To identify the biaxial strain in the (0001) plane giving a mean nearest-neighbour distance of 1.983 Å (tolerance 0.001 Å) for MgZn4O5 (R3m), we performed rigid-ion Morse calculations in LAMMPS at several settings. Runs are available at 0, +1.5, +3 and +4.5 % and at no other settings.

At 0 %, the calculated value is 1.964 Å. The current value is too low. As stretching a crystal usually moves its atoms apart, the appropriate next setting is +1.5 %, and this yields 1.972 Å.

From the last two runs, a linear estimate puts the target at approximately +3.6 %. At +3 %, the closest available setting, the value is 1.978 Å. A linear estimate based on the last two points places the target near +4.3 %. We therefore ran at +4.5 %, the closest setting available, and obtained 1.984 Å. As this falls within the tolerance, the search stops, having taken four runs in total.